Target: formation energy of -0.5304 eV/atom, tolerance 0.0600 eV/atom, among 13 crystals that contain cadmium. Formation energy is computed per candidate, using r2SCAN in VASP.

For each candidate, mean nearest-neighbour distance is already known from earlier calculations:

| candidate | structure | mean nearest-neighbour distance (Å) |
|---|---|---|
| Mg2Zn3CdTe2Se4 | Cm | 2.536 |
| La2MgCdAg4 | P4/mmm | 3.116 |
| MgCdMo2O8 | P2 | 1.873 |
| Zn2CdHg3O6 | P3m1 | 2.076 |
| Ba2CdSe3 | Pnma | 2.870 |
| ZnBe5Cd3Hg3S12 | P31m | 2.270 |
| Cd2PbTe2Se | Cm | 2.773 |
| CdSnPbTe3 | P3m1 | 3.133 |
| CdPb3Te4 | I4/mmm | 3.150 |
| In2CdSe4 | I-4 | 2.616 |
| Cd6Te3Se2S | P3m1 | 2.690 |
| CdSnO2 | P2_1/m | 2.120 |
| CdPbSe2 | P-4m2 | 2.750 |

Earlier results on crystals that contain cadmium show a trend: where mean nearest-neighbour distance is larger, formation energy is mostly higher. Candidates are chosen with this in mind.

CdSnO2 is run first and gives -1.2535 eV/atom. Result too low. Next candidate In2CdSe4, mean nearest-neighbour distance 2.616 Å, larger than before. Result -0.7332 eV/atom. Line through the last two results: mean nearest-neighbour distance ≈ 2.809 Å. Nearest candidate left is Cd2PbTe2Se at 2.773 Å. It gives -0.5408 eV/atom. Match found after three runs: this is the crystal that was sought.